Here the task is to tune the biaxial strain in the (111) plane until the in-plane stress of PbS (rock salt) is 0.94 GPa, within 0.20 GPa. The runs are done with r2SCAN in the unnamed code. The settings you can choose from are -2, -1, +1 and +2 %, and nothing in between can be run.

At -1 %, the first calculation gives -0.86 GPa. The current value is too low. We know that more stretching needs more tensile stress. That points to +2 % as the next setting, and it gives 1.60 GPa.

A linear estimate based on the last two runs points to about +1.2 %. We take the nearest available setting, +1 %, which gives 0.82 GPa. This lies within the tolerance of the target, so no further runs are needed.